Search for a target volume per atom among crystals of space group P6_3/mmc that contain oxygen

Among 11 crystals of space group P6_3/mmc that contain oxygen, one with a volume per atom of 14.0 Å³ within 0.4 Å³ is sought. Candidates are calculated one after another using PBE in VASP 6.6.1.

The following table gives the known mean atomic mass of every candidate.

```
candidate,mean atomic mass (u)
InBiO,113
Ge2SbO,71
ScHf2O2,87
PbO,112
AuBiO3,91
ZnSbO2,55
TlO3,63
In2Te2O,100
TiO3,24
LiBiO,77
InCuO,65
```

In earlier work on crystals of space group P6_3/mmc that contain oxygen, crystals with a higher mean atomic mass were mostly found to have a larger volume per atom. The search uses this tendency to select candidates.

For the first candidate, In2Te2O, the calculation gives 24.5 Å³.

A result above the target calls for a crystal with a lower mean atomic mass. The next candidate, TiO3 (24 u), gives 8.3 Å³.

By a linear estimate, the target corresponds to a mean atomic mass of about 51 u. ZnSbO2, whose mean atomic mass of 55 u is nearest among the remaining candidates, yields 14.0 Å³.

With its result inside the tolerance, this crystal is the one sought, and no further candidates are examined.